**Selecting from crystals that contain fluorine by band gap**

Among 11 crystals that contain fluorine, one with a band gap of 1.2 eV (tolerance 0.2 eV) is sought. Candidates are calculated one after the other with WC in SIESTA.

The table below gives the formation energy of the candidates, as obtained in earlier calculations.

```
candidate                  formation energy (eV/atom)
AlCuNF (P3m1)                                   -1.39
Rb4LiF5 (R-3m)                                  -2.76
BaCdPF (P4/nmm)                                 -2.01
BaSrF4 (P4/mmm)                                 -4.06
TaTeF2 (P4/mmm)                                 -1.75
SrMgF4 (P4/mmm)                                 -3.70
LiLuF4 (I4_1/a)                                 -3.84
Li2AgF3 (C2/m)                                  -2.31
CaHfO2F2 (R3m)                                  -3.77
Na2YTe2F (Cmmm)                                 -1.71
LiMgF3 (cubic perovskite)                       -3.20
```

Among crystals that contain fluorine, a higher formation energy has mostly gone together with a smaller band gap in earlier results. The search uses this as a guide. A first calculation, for Li2AgF3, yields 2.0 eV. The result lies above the target. We therefore move to a higher formation energy and calculate TaTeF2 (-1.75 eV/atom), which yields 0.0 eV. Following a straight line through the last two results, the target should lie near a formation energy of -2.09 eV/atom. The closest remaining candidate, BaCdPF at -2.01 eV/atom, gives 1.1 eV. This is the crystal that was looked for, so the search ends here.